To find the strain along [100] under uniaxial stress at which Al2Ga2AsP3 (Pm) has a volume per atom of 21.809 Å³ (within 0.020 Å³), calculations were run with GFN1-xTB using tblite. The data set contains runs for -1.6, -0.8, 0, +0.8 and +1.6 %, and for no other settings.

Starting at -0.8 %, the calculation gives 21.925 Å³.
So far the value is too high. It is known that stretching a crystal usually gives it more volume. This points to -1.6 % as the next setting, and the run there gives 21.814 Å³.
The result is within the tolerance, so the search stops here.